Finding the pressure that gives ScZnAlC2 (P-4m2) its target density

This memo tracks a search: for ScZnAlC2 (P-4m2), what pressure brings the density to 4.128 g/cm³ within 0.009 g/cm³? Each run uses PBE in VASP 6.6.1. Keep in mind that the calculations can only be done at 0, 1.5, 3, 4.5 and 6 GPa.

We start at 0 GPa and get 3.938 g/cm³. So far the result is too low. We know that pressure raises the density, so that points to 1.5 GPa as the next setting. It gives 3.987 g/cm³. A linear estimate from the last two points puts the target near 5.8 GPa, so we run the closest setting, 6 GPa, and get 4.128 g/cm³. Good enough: it is inside the tolerance band around 4.128 g/cm³, so no further runs are needed.